### Search over biaxial strain in the (110) plane for a target volume per atom of AlP (zinc blende)

Calculations with LDA in GPAW are used to find the biaxial strain in the (110) plane at which the volume per atom of AlP (zinc blende) comes to 19.902 Å³, within 0.030 Å³. Only the settings -1, -0.5, 0, +0.5 and +1 % are available for the runs.

A first run was made at 0 %, giving 20.087 Å³. Because stretching a crystal usually gives it more volume, a value that is too high indicates on which side the next setting should lie. The run is therefore made with -0.5 %. It gives 19.954 Å³. Since the last step moved in the right direction but fell short, a run further on, at -1 %, was made and gave 19.825 Å³. Between the neighbouring settings -1 % and -0.5 %, the results pass the target of 19.902 Å³, yet neither is within the tolerance. It is estimated by linear interpolation that the target is reached at about -0.70 %. The closest value obtained is 19.954 Å³, with -0.5 %.